### Searching crystals of space group Cmmm for a given Debye temperature

Which of these 15 crystals of space group Cmmm reaches a Debye temperature of 503 K, within 20 K? Candidates are calculated singly with MACE-MPA-0 in MACE.

Below, mean nearest-neighbour distance for each candidate, taken from earlier calculations.

```
candidate     mean nearest-neighbour distance (Å)
CaZn3Cu2                                     2.64
ZrHf2VN4                                     2.21
Ni3Pd                                        2.58
NbAl6Mo                                      2.66
HfNbO4                                       2.09
MgZn4CdO6                                    2.13
CeNi4Pb                                      2.55
SrPd3Pt2                                     2.78
SnPb3S4                                      2.97
Sn8Pb2Te8SeS                                 3.11
MnCd2Re5Ge4                                  2.61
TaNbAl6                                      2.66
GdCo3Ni2                                     2.47
ZrHfNi4Si4                                   2.39
NbAsO4                                       2.04
```

Earlier results for crystals of space group Cmmm show that a larger mean nearest-neighbour distance mostly goes with a lower Debye temperature. This guides the choice.

The first candidate is GdCo3Ni2, with a Debye temperature of 368 K. To bring the value up, we choose a smaller mean nearest-neighbour distance. MgZn4CdO6 has 2.13 Å and gives 465 K. Too low, so the next pick has a smaller mean nearest-neighbour distance: NbAsO4, 2.04 Å, giving 508 K. Its value matches 503 K within the tolerance, so this is the crystal looked for.